We searched 8 crystals of space group Pmc2_1 that contain phosphorus for a mean nearest-neighbour distance of 2.401 Å within 0.003 Å, running GFN1-xTB in tblite 0.8.0 on one candidate at a time.

The known mean atomic mass of all candidates is given below.

<table>
<tr><th>candidate</th><th>mean atomic mass (u)</th></tr>
<tr><td>In2AsP</td><td>83.9</td></tr>
<tr><td>B2PN</td><td>16.7</td></tr>
<tr><td>AlGaAsP</td><td>50.7</td></tr>
<tr><td>Al2AsP</td><td>40.0</td></tr>
<tr><td>Ga2AsP</td><td>61.3</td></tr>
<tr><td>GaInP2</td><td>61.6</td></tr>
<tr><td>GaAlP2</td><td>39.7</td></tr>
<tr><td>AlInP2</td><td>50.9</td></tr>
</table>

Earlier results for crystals of space group Pmc2_1 that contain phosphorus showed that those with a higher mean atomic mass mostly had a larger mean nearest-neighbour distance, and this guided the choice.

1. First, AlInP2 was calculated and gave 2.426 Å.
2. This was too high, so the next candidate had a lower mean atomic mass: AlGaAsP, at 50.7 u. It gave 2.404 Å.

This was the crystal being looked for, and the search ended there.